The target is a Young's modulus of 93.7 GPa (within 1.0 GPa) for Al2Ga3As4P (Cm). Calculations with PET-OMat-S in UPET locate the required share of As replaced by Sb. The accessible settings are limited to 0, 25, 50, 75 and 100 %.

We start at 100 % and obtain 76.0 GPa. Here the first setting, taken from one end of the range, gave too low a result. Consequently, the search moves to 75 %, which gives 82.1 GPa. Next comes 25 %, the setting closest to the linear estimate of about 27 %. It gives 93.2 GPa. This value is within the tolerance, and the search stops here after three runs.